The aim of this numerical experiment is to find, among 11 crystals of space group C2/m that contain oxygen, one whose minimum direct gap is 2.5 eV within 0.1 eV. The minimum direct gap is calculated with RPBE in SIESTA, one candidate at a time. The structures used here were not relaxed in the present calculations but had previously been relaxed with PBEsol.

The following table lists the mean atomic mass of each candidate, which is already known.

```
candidate,mean atomic mass (u)
Nb2O5,37.97
Mg5ZnO6,23.57
Ba2LaTaO6,69.05
LiNbO3,29.57
TaNO,70.32
AlIn2Cu3O6,45.27
Ba2LaNbO6,60.25
HfTiO4,48.39
Al4SiO8,20.31
TiO2,26.62
Sr2MgB2O6,28.83
```

Among crystals of space group C2/m that contain oxygen, a higher mean atomic mass has in earlier results mostly gone together with a smaller minimum direct gap. The search uses this to decide which candidate to try.

The first candidate is Sr2MgB2O6, for which the minimum direct gap comes out as 5.0 eV. Since the result lies above the target, we turn to a crystal with a higher mean atomic mass, namely TaNO at 70.32 u. It gives 2.5 eV. Since the value falls inside the tolerance, the search ends here with this crystal as the one sought.